To find the pressure that gives PbF4 (I4/mmm) a refractive index of 1.821 (within 0.006), I ran a series of PBE+D3(BJ) calculations in Quantum ESPRESSO 7.5. The set of settings is fixed at 0, 2, 4 and 8 GPa, and runs outside that set are not possible.

A first run at 4 GPa comes out at 1.803.
This is too low. One run does not show which direction to move in, so the second run is at 0 GPa, giving 1.740.
The result got further from the target, so I switched direction and tried 8 GPa, which gives 1.832.
No setting hits the target. The target of 1.821 lies between the results for 4 GPa and 8 GPa, which are neighbouring settings, but neither result is within tolerance. The closest is 8 GPa, with 1.832. A straight line between the two results reaches the target at about 6.5 GPa.